**Searching crystals of space group P4/mmm for a given density of states near the Fermi level**

Our target is a density of states near the Fermi level of 0.219 states/eV per atom, within 0.030 states/eV per atom, among 12 crystals of space group P4/mmm. The density of states near the Fermi level is calculated one crystal at a time with PBE in GPAW. The geometries come from an earlier relaxation with r2SCAN.

We start from the known mean atomic mass of each candidate:

| candidate | mean atomic mass (u) |
|---|---|
| Ba2TiNbO6 | 51.1 |
| TiNb2Ru3 | 89.5 |
| CuAu | 130.3 |
| K2ZrWO6 | 44.9 |
| InSb | 118.3 |
| ScAl2GaSb4 | 82.0 |
| ScAl2GaP4 | 36.6 |
| TaAlRu2 | 102.5 |
| TiTa2Ru3 | 118.8 |
| Ta6PtRh | 173.0 |
| TaRu | 141.0 |
| ScAl2GaAs4 | 58.5 |

The choice is guided by earlier results for crystals of space group P4/mmm, in which those with a higher mean atomic mass mostly have a higher density of states near the Fermi level.

The first candidate, ScAl2GaAs4, comes out at 0.335 states/eV per atom. That is too high, so next we take a crystal with a lower mean atomic mass: K2ZrWO6, whose mean atomic mass is 44.9 u. It gives 0.095 states/eV per atom. A straight line through the last two results puts the target at a mean atomic mass of about 51.9 u. Of those left, Ba2TiNbO6 comes nearest (51.1 u), and it gives 0.229 states/eV per atom. Close enough to 0.219 states/eV per atom. This crystal is the one we were after.